**Selection of a crystal by minimum direct gap from crystals of four elements**

Among 10 crystals of four elements, we search for one with a minimum direct gap of 1.3 eV, within 0.2 eV. Candidates are calculated one at a time with PBEsol in SIESTA 5.4.2. Earlier calculations provide the mean nearest-neighbour distances below for the candidates.

| candidate | mean nearest-neighbour distance (Å) |
|---|---|
| HfAl2CdO6 (P-3m1) | 1.916 |
| LaAgSO (P3m1) | 2.411 |
| Cs2NaInF6 (Fm-3m) | 2.335 |
| Cd2SeSO6 (Pm) | 1.797 |
| LuScSi2O7 (C2) | 1.729 |
| NaMgBO3 (C2/c) | 1.690 |
| Ca2LaTaO6 (C2/m) | 2.099 |
| ZnIn2GeO6 (I4/m) | 1.960 |
| CdPb2SeS2 (P-3m1) | 2.875 |
| K2TaNbO6 (Fm-3m) | 2.157 |

The choice is guided by earlier results for crystals of four elements: where the mean nearest-neighbour distance is larger, the minimum direct gap is mostly smaller.

The first candidate is ZnIn2GeO6, with a minimum direct gap of 0.4 eV. Since the value falls short of the target, LuScSi2O7 follows, with a smaller mean nearest-neighbour distance (1.729 Å) and a result of 4.8 eV. A straight line through the last two results puts the target at a mean nearest-neighbour distance of about 1.913 Å. Of those left, HfAl2CdO6 comes nearest (1.916 Å) and gives 1.7 eV. Of the values computed in three runs, the one for HfAl2CdO6 (1.7 eV) came closest. By those results and the search rule, the wanted crystal should have a mean nearest-neighbour distance between 1.916 Å and 1.960 Å. No untried candidate falls there, so the search ends without a result.